Matching a wanted density across crystals of space group Pmm2 that contain palladium

Sought among 10 crystals of space group Pmm2 that contain palladium: a density of 10.391 g/cm³, within 0.060 g/cm³. Candidates are calculated one at a time with LDA in VASP.

Known mean atomic mass of each candidate:

```
candidate    mean atomic mass (u)
Mn3Pd                       67.81
AuPd3                      129.06
Ag5PdSn2                   110.40
Ni3Pd                       70.62
Fe3Co4Pd4Pt                 85.34
Ag3Pd3Sn2                  110.04
Lu4PdGe8                   106.72
Cu3Pd3Sb2                   94.18
Zn2PdRu                     84.56
Co3Pd                       70.80
```

The search is guided by earlier results for crystals of space group Pmm2 that contain palladium: where the mean atomic mass is higher, the density is mostly higher as well.

First candidate: Cu3Pd3Sb2, 10.605 g/cm³.

The result is too high, which points to a lower mean atomic mass. The next candidate is therefore Fe3Co4Pd4Pt, with a mean atomic mass of 85.34 u, and it gives 11.584 g/cm³.

For Fe3Co4Pd4Pt the value went the wrong way, so mean atomic mass is not the only factor. Continuing. Since the value exceeds the target, Mn3Pd follows, with a lower mean atomic mass (67.81 u) and a result of 10.132 g/cm³.

Linear estimate: mean atomic mass of about 70.94 u. Closest remaining candidate Co3Pd (70.80 u) gives 10.479 g/cm³.

The value is above the target, so the next candidate has a lower mean atomic mass. This is Ni3Pd (70.62 u), which gives 10.408 g/cm³.

Match found after five runs: this crystal meets 10.391 g/cm³ within tolerance.